Finding the right biaxial strain in the (010) plane for the band gap of SiSn3O8 (Pmmm)

For SiSn3O8 (Pmmm), we want a band gap of 1.91 eV (within 0.04 eV) and ask which biaxial strain in the (010) plane gives it. Calculations with r2SCAN+rVV10 in the unnamed code were used to find out. Before these calculations, the crystal structures had been relaxed with PBE. The calculations could be done at -2, -1, 0, +1 and +2 % only.

We started at 0 % and got 1.48 eV. That falls short of the target. To find out which direction helps, we made a second run at -2 % and got 1.88 eV. We stopped here, since this result is within the tolerance. In total the search took two runs.